Using Quantum ESPRESSO with PBE+D3(BJ), we search for the pressure at which the lattice parameter a of Ga2B2PN3 (Pmm2) equals 2.628 Å to within 0.002 Å. We are restricted here to a fixed set of settings, namely 0, 2, 4, 6 and 8 GPa.

We start with 2 GPa and obtain 2.647 Å.

The result is too high. Physics helps with the next choice here: pressure usually shortens the lattice parameters. Following this, we move to 4 GPa, which gives 2.638 Å.

A straight line through the last two runs reaches the target at about 6.2 GPa. The nearest setting available is 6 GPa, which gives 2.629 Å.

With 2.629 Å at 6 GPa, the target of 2.628 Å is met. This took three runs in all.